I looked for a crystal among 11 crystals of three elements with a volume per atom of 17.5 Å³, within 0.4 Å³, calculating the volume per atom for one candidate at a time with PBE in the unnamed plane-wave code.

The following table lists the mean atomic mass of each candidate, which was known before the search.

\begin{tabular}{lr}
\hline
candidate & mean atomic mass (u) \\
\hline
Hf4WSi5 (R-3m) & 103.8 \\
Mg2PbP2 (P-4m2) & 63.6 \\
Al2Cu2Pt (C2/m) & 75.2 \\
HfSeO5 (Pnma) & 48.2 \\
LaSc3N4 (Pm-3m) & 41.2 \\
MoSiC2 (Ima2) & 37.0 \\
LiNO3 (R-3c) & 13.8 \\
HfTaN (P4/nmm) & 124.5 \\
Mg4Zn3O7 (R-3m) & 29.0 \\
Y3GaN4 (P-43m) & 49.1 \\
GeSn3F8 (C2) & 48.4 \\
\hline
\end{tabular}

Among crystals of three elements, a higher mean atomic mass has mostly gone with a larger volume per atom in earlier results, and I chose candidates accordingly.

The volume per atom of GeSn3F8, the first candidate, is 19.7 Å³.

The value is above the target. Moving to a lower mean atomic mass, I calculated Mg4Zn3O7, whose mean atomic mass is 29.0 u, and found 9.9 Å³.

The last two results, joined by a straight line, point to a mean atomic mass of about 44.0 u. Among those left, LaSc3N4 is closest, at 41.2 u. It yields 13.6 Å³.

To raise the result, I turned to HfSeO5, which has a higher mean atomic mass of 48.2 u. Its result is 17.7 Å³.

The search therefore ends here, with this crystal as the one sought.